A target longitudinal speed of sound among crystals of space group P-43m

I look for a longitudinal speed of sound of 6.8 km/s, within 0.2 km/s, among 12 crystals of space group P-43m. The calculations are done with PBE in GPAW, one crystal at a time. Here is the mean nearest-neighbour distance of each candidate, as found in earlier calculations.

| candidate | mean nearest-neighbour distance (Å) |
|---|---|
| Si4Ge3C | 2.169 |
| Hg4TeS3 | 2.651 |
| Li4ZnCd3As4 | 2.669 |
| Si5Ge3 | 2.400 |
| SiGe3C4 | 1.944 |
| Sn3As4 | 2.683 |
| Zn4SO3 | 2.065 |
| ZrTi3Ni4Sn4 | 2.585 |
| Al4As3P | 2.437 |
| Ge3As4 | 2.509 |
| Si3As4 | 2.428 |
| Si3SnC4 | 1.953 |

I rely on a pattern seen earlier for crystals of space group P-43m: those with a larger mean nearest-neighbour distance mostly show a lower longitudinal speed of sound.

I start with Ge3As4, whose longitudinal speed of sound comes out at 4.1 km/s. Since the value lies below the target, I choose a crystal with a smaller mean nearest-neighbour distance. This is Si4Ge3C (2.169 Å), which gives 6.8 km/s. The result lies within the tolerance of the target, which makes this the crystal I wanted.